I need the strain along [11-20] under uniaxial stress at which MoN (NiAs type) has a Fermi velocity of 6.58 ×10⁵ m/s, with a tolerance of 0.02 ×10⁵ m/s. To find it I ran PBE calculations in CP2K 2026.2 at several settings. The settings open to me are 0, +1.5, +3 and +4.5 %. Nothing in between can be run.

At 0 % the result is 6.75 ×10⁵ m/s. The first run was at the end of the setting range, and its value was too high. With only one direction left, I moved to +1.5 %, which gave 6.68 ×10⁵ m/s. From the last two runs, a linear estimate points to about +3.6 %, so I chose +3 % as the nearest available setting. It gives 6.58 ×10⁵ m/s. That is within tolerance, so I stopped there.

For reference, I have collected all runs in the table that follows, in the order in which they were made.

```json
[
  {"strain (%)": 0, "mean Fermi velocity (×10⁵ m/s)": 6.75},
  {"strain (%)": 1.5, "mean Fermi velocity (×10⁵ m/s)": 6.68},
  {"strain (%)": 3, "mean Fermi velocity (×10⁵ m/s)": 6.58}
]
```